For LiYS2O8 (Amm2), find the pressure that gives a volume per atom of 11.14 Å³, within 0.08 Å³. Method PET-OMat-S+D3(BJ), program UPET. Only 0, 5, 10 and 15 GPa are available as settings.

Beginning at 0 GPa: 11.81 Å³.

So far the value is too high. It is known that pressure lowers the volume per atom, so the next run uses 10 GPa and gives 10.59 Å³.

By a linear estimate the target lies at about 5.5 GPa. Next run at 5 GPa, the nearest setting: 11.10 Å³.

The target of 11.14 Å³ is met within tolerance, so the search stops here.

Below is every run from this text, in run order.

| pressure (GPa) | volume per atom (Å³) |
|---|---|
| 0 | 11.81 |
| 10 | 10.59 |
| 5 | 11.10 |